# Search among crystals that contain vanadium for a specified Fermi velocity

The aim was to find which of 9 crystals that contain vanadium has a Fermi velocity of 2.778 ×10⁵ m/s to within 0.070 ×10⁵ m/s. Candidates were calculated one after another with VASP at the OFR2 level.

The candidates are listed below together with their known mean atomic mass.

```
candidate   structure  mean atomic mass (u)
VRh         CsCl type                  76.9
VNi3           I4/mmm                  56.8
V2In           I4/mmm                  72.2
VAu3       Cu3Au type                 160.5
VRh3       Cu3Au type                  89.9
VRu3       Cu3Au type                  88.5
V2Ga           I4/mmm                  57.2
VRu         CsCl type                  76.0
V2Al           I4/mmm                  43.0
```

Candidates were selected with the help of earlier results for crystals that contain vanadium, which show that a higher mean atomic mass mostly coincides with a higher Fermi velocity. The first candidate was VRu3, for which a Fermi velocity of 4.436 ×10⁵ m/s was obtained. A crystal with a lower mean atomic mass was required, since the result was too high. For V2Al, with 43.0 u, the calculation yielded 2.848 ×10⁵ m/s. With this value, the crystal sought was found, and no further candidates were examined.